Using PET-OMat-S in UPET 0.3.1, I searched for the share of Te replaced by As at which HgTe (zinc blende) has a lattice parameter a of 6.636 Å, with a tolerance of 0.004 Å. It should be said that runs could only be carried out at 0, 3.7, 6.25 and 12.5 %, and no intermediate settings were considered.

The first run, at 3.7 %, gives 6.649 Å. Since this is too high and a single run gives no direction, a second run followed at 6.25 %, giving 6.635 Å. This is close enough to 6.636 Å to meet the tolerance, and so the search ended. If the runs are interpolated, a value of exactly 6.636 Å would occur at roughly 6.07 %.